### Finding the biaxial strain in the (001) plane that gives CdAu10Sn (C2) its wanted density

This search asks at which biaxial strain in the (001) plane CdAu10Sn (C2) reaches a density of 15.996 g/cm³, within 0.020 g/cm³. SIESTA with PBE supplies the values. Only the settings -1.5, -0.75, 0, +0.75 and +1.5 % are available for a run, and the search stays within them.

The search begins at 0 %, which gives 16.184 g/cm³. So far the value is too high. We know that stretching a crystal usually lowers its density. This points to +0.75 % as the next setting, and it yields 16.094 g/cm³. The last two runs, joined by a straight line, point to about +1.57 %. At +1.5 %, the nearest available setting, we find 15.998 g/cm³. That is close enough to the target of 15.996 g/cm³, and the search ends here.